# In2O3 (R-3c): share of In replaced by Au required for a given lattice parameter a

We seek the share of In replaced by Au that brings the lattice parameter a of In2O3 (R-3c) to 5.5309 Å, within 0.0009 Å, using PBEsol calculations in the unnamed plane-wave code. Given: calculations can be carried out at 0, 3.57, 6.25 and 25 % and at no intermediate or further setting.

At 0 %, the first run gives 5.5126 Å. The starting setting was at one end of the range, and it fell short. Hence only settings on the opposite side are left, and 6.25 % is tried next, giving 5.5191 Å. Estimate (straight line, last two runs): 17.6 %. Available setting closest to it: 25 %, with 5.5313 Å. This is within the tolerance, and the search ends.